Setting the strain along [0001] under uniaxial stress to reach a wanted transverse strain for ZrHfGeN (R3m)

In this exercise we ask at which strain along [0001] under uniaxial stress the transverse strain of ZrHfGeN (R3m) reaches -0.587 %, within 0.100 %. We answer it with PET-OMat-S calculations in UPET. For this exercise, a calculation can be done at -3, -1.5, +1.5 and +3 %, but not in between or beyond these values.

At -3 %, the first calculation gives 1.120 %.

The value so far is too high. Since a crystal that is stretched in one direction usually shrinks across it, the next setting should be -1.5 %. It gives 0.568 %.

A straight line through the last two runs reaches the target at about +1.6 %. The nearest available setting is +1.5 %, and it gives -0.594 %.

The result falls within the tolerance, so the search is finished after three runs.

For reference, here are all the runs from this exercise, in the order they were carried out.

| strain (%) | transverse strain (%) |
|---|---|
| -3 | 1.120 |
| -1.5 | 0.568 |
| 1.5 | -0.594 |